# Finding the biaxial strain in its plane at which AlB3P2N2 (single layer) reaches a target minimum direct gap

I looked for the biaxial strain in its plane that brings the minimum direct gap of AlB3P2N2 (single layer) to 1.74 eV, within 0.03 eV, using PBEsol in GPAW 26.7.0 and trying one setting after another. The settings open to us are -3, -1.5, 0, +1.5 and +3 %, and no other values can be run.

My starting point was 0 %, and the result there was 2.24 eV. It was too high, and without a second point I had no idea which way to go, so I ran +1.5 % as well, giving 2.31 eV.

This was in the wrong direction, so I switched to −1.5 %, on the other side, and got 2.01 eV. A straight line through the last two runs reaches the target at about −4.2 %, and the nearest setting available is −3 %, which gave 1.73 eV. Since this lies within the tolerance, the search was complete after four runs.